This search looks for the strain along [1-100] under uniaxial stress that gives CuAu2Sn3 (P-3m1) a density of 10.003 g/cm³ ± 0.006 g/cm³. The runs are made with PET-OMat-S in UPET. The available settings are limited to -2, -1, 0, +1 and +2 %.

At 0 %, the first calculation gives 10.062 g/cm³.

So far the value is too high. It is known that stretching a crystal usually lowers its density. This points to +2 % as the next setting. The result is 10.001 g/cm³. This lies within the tolerance. The search ends after two runs.